Task: tune the biaxial strain in the (001) plane until InP (zinc blende) has a volume per atom of 26.921 Å³, within 0.040 Å³. All runs are GFN1-xTB in tblite. The available settings are limited to -1.2, 0, +1.2 and +2.4 %, and the answer must be sought among these.

We started at 0 % and got 26.661 Å³.

The value so far is too low. Since stretching a crystal usually gives it more volume, the next run uses +1.2 %, which gives 26.898 Å³. Close enough to 26.921 Å³, so we're done.